## Screening crystals of space group C2 that contain oxygen by mean nearest-neighbour distance

Among 11 crystals of space group C2 that contain oxygen I want to find one with a mean nearest-neighbour distance of 2.199 Å, within 0.010 Å. The mean nearest-neighbour distance is computed with PBE in Quantum ESPRESSO for one candidate after another. The table below lists the mean atomic mass of each candidate, which is already known.

```
candidate     mean atomic mass (u)
Li2HfMoO6                     38.4
Cs2VBiO4                      73.7
YScTa2O8                      52.0
Si2GeO6                       25.0
Si3Ge2O10                     26.0
Au2SbAsO8                     59.9
HfSiGe2O8                     40.0
Li4AlGa2InO8                  27.3
Na4ZrCO6                      24.3
Na4SiCO6                      19.0
HfSi3O8                       32.6
```

Within crystals of space group C2 that contain oxygen, earlier results point to a trend: the mean atomic mass and the mean nearest-neighbour distance mostly increase together. I choose the next candidate with this in mind.

1. For Si2GeO6, the first candidate, I find 1.645 Å.
2. Too low, then. I move to Cs2VBiO4, whose mean atomic mass is higher at 73.7 u, and get 2.196 Å.

The result lies within the tolerance of the target, which makes this the crystal I wanted.